Using LDA in CP2K 2026.2, I searched for the biaxial strain in the (100) plane at which the calculated volume per atom of Pb2SeS (P4/mmm) equals 26.291 Å³ to within 0.040 Å³. Calculations can be carried out only at the following settings: -0.75, 0, +0.75 and +1.5 %.

The initial calculation at 0 % resulted in 25.820 Å³. It is known that stretching a crystal usually gives it more volume. As my value so far was too low, I moved to +0.75 %, where the calculation gave 26.069 Å³. The last two runs, joined by a straight line, point to about +1.42 %. At +1.5 %, the closest available setting, I obtained 26.317 Å³. This is close enough to 26.291 Å³ to fall within the tolerance, so no further runs were needed.